**Finding a crystal with a given maximum zone-centre phonon frequency without LO shift among crystals that contain lead**

The question is which of 11 crystals that contain lead has a maximum zone-centre phonon frequency without LO shift of 174 cm⁻¹, within 10 cm⁻¹. It is answered by calculating the maximum zone-centre phonon frequency without LO shift of the candidates one by one, with PET-OMat-S in UPET.

The volume per atom of each candidate is known from earlier calculations and is listed in the following table.

```
candidate    structure  volume per atom (Å³)
HgPb2Te2Se       P-3m1                31.456
BaTi2PbS6       P4/mmm                22.206
Ge13Pb3           P3m1                27.439
Si9Pb              I-4                21.952
Pb7TeSe6          C2/m                30.760
Zn2Pb2TeSe3       Fmm2                32.644
CaPbH4          Pmn2_1                13.115
Si5Pb             P3m1                23.351
Li2ZnAg4Pb        R-3m                18.024
Ge2Pb3C           P3m1                28.659
Na2Au2GePb          Cm                23.655
```

In earlier results for crystals that contain lead, crystals with a larger volume per atom mostly showed a lower maximum zone-centre phonon frequency without LO shift. Candidates are therefore picked with this trend in mind.

First, Si9Pb is calculated, and a value of 488 cm⁻¹ is found.

The result lies above the target. For this reason Ge2Pb3C is taken next, as its volume per atom is larger (28.659 Å³). A value of 415 cm⁻¹ is obtained.

The value is too high. The next candidate is therefore Zn2Pb2TeSe3, whose volume per atom of 32.644 Å³ is larger, and 178 cm⁻¹ is found for it.

This crystal is therefore the one that was looked for, and the search is complete.